The search looked for a minimum direct gap of 3.839 eV, within 0.200 eV, among 10 films that contain sodium. Each candidate was calculated in turn in GPAW at the LDA level. Values of mean nearest-neighbour distance from earlier calculations were available for all candidates and are given below.

```
candidate       crystal structure    film  mean nearest-neighbour distance (Å)
NaF(001)                rock salt  11.3 Å                               2.2545
Na3Bi(0001)              P6_3/mmc   4.8 Å                               3.0321
NaCNO(11-20)                  R3m   5.2 Å                               1.4580
NaAlSi(100)                P4/nmm   4.1 Å                               2.5634
Na2S(110)            antifluorite  20.3 Å                               2.7373
NaBiF4(11-20)                R-3m   6.0 Å                               2.2220
NaLuS2(11-20)                R-3m   3.8 Å                               2.5387
NaLaO2(11-20)                R-3m   5.4 Å                               2.2975
NaAlSeS(11-20)                R3m   9.0 Å                               2.4334
NaYF4(11-20)                 R-3m   3.8 Å                               2.1249
```

Earlier results for films that contain sodium showed that those with a larger mean nearest-neighbour distance mostly had a smaller minimum direct gap, and this guided the choice of candidates.

First, NaAlSeS(11-20) was taken, giving a minimum direct gap of 1.786 eV.

A candidate with a smaller mean nearest-neighbour distance was needed because the result was too low. NaYF4(11-20), with 2.1249 Å, gave 6.536 eV.

From the last two results, a straight line gave a mean nearest-neighbour distance of about 2.3001 Å for the target. NaLaO2(11-20), at 2.2975 Å, was the nearest remaining crystal and gave 1.792 eV.

A linear estimate from the last two results placed the target near a mean nearest-neighbour distance of 2.2230 Å. The closest candidate left was NaBiF4(11-20), with 2.2220 Å, which gave 3.762 eV.

This was the crystal sought, and the search ended after four runs.